Calculations with PW91 in GPAW were run on one candidate at a time to find which of 8 crystals of the Cu3Au type had a density of states near the Fermi level of 0.74 states/eV per atom, within 0.02 states/eV per atom. Earlier calculations had already given mean nearest-neighbour distance for every candidate. These values are listed below.

```
candidate  mean nearest-neighbour distance (Å)
Ni3Pt                                   2.5854
Fe3Ge                                   2.5784
Al3Rh                                   2.7453
LuAl3                                   2.9647
Fe3Sn                                   2.6951
Cu3Pt                                   2.6427
LiAl3                                   2.8541
YPb3                                    3.4530
```

Earlier results for crystals of the Cu3Au type showed that those with a larger mean nearest-neighbour distance mostly had a lower density of states near the Fermi level. This guided the choice of candidates.

Starting with LiAl3, the result was 0.33 states/eV per atom. Being too low, the value called for a crystal with a smaller mean nearest-neighbour distance. Fe3Ge, at 2.5784 Å, was chosen and gave 0.73 states/eV per atom. This crystal was within the tolerance of the target, and the search ended after two runs.